# YNb6Sn6 (P6/mmm): adjusting share of Nb replaced by V to reach a given mean nearest-neighbour distance

We looked for the share of Nb replaced by V that brings the mean nearest-neighbour distance of YNb6Sn6 (P6/mmm) to 2.863 Å (tolerance 0.010 Å), calculating with r2SCAN in GPAW. We can carry out calculations at 0, 16.7, 66.7, 83.3 and 100 %, and at no other settings.

We started at 0 %, which gives 2.934 Å. Starting from an extreme setting gave a value above the target. That leaves only the settings on one side, and 16.7 % comes next, at 2.897 Å. Since the last step did not go far enough, we went on to 66.7 %. It gives 2.843 Å. No setting meets the tolerance. The target of 2.863 Å lies between the results for the neighbouring settings 16.7 % and 66.7 %, but neither is close enough. The closer is 66.7 %, at 2.843 Å. A straight line between the two results reaches the target at about 48 %.

For reference, the table below gives every run in the order it was made.

```
share replaced (%)  mean nearest-neighbour distance (Å)
0                                                 2.934
16.7                                              2.897
66.7                                              2.843
```